The question is at which biaxial strain in the (001) plane the volume per atom of Cs2IBr (P4/mmm) reaches 45.62 Å³, within 0.05 Å³. Calculations with MACE-MPA-0 in MACE 0.3.16 are used to answer it. Calculations could be carried out only at the following settings: -1.5, -1, -0.5 and 0 %.

At 0 %, the result was 46.36 Å³. Given that stretching a crystal usually gives it more volume, a value that is too high indicates on which side the next setting should lie. Accordingly, −0.5 % was chosen and gave 46.00 Å³. A straight line through the last two runs reaches the target at about −1.03 %. The nearest available setting, −1 %, gave 45.64 Å³. The target is thus met within the tolerance, and the search concludes.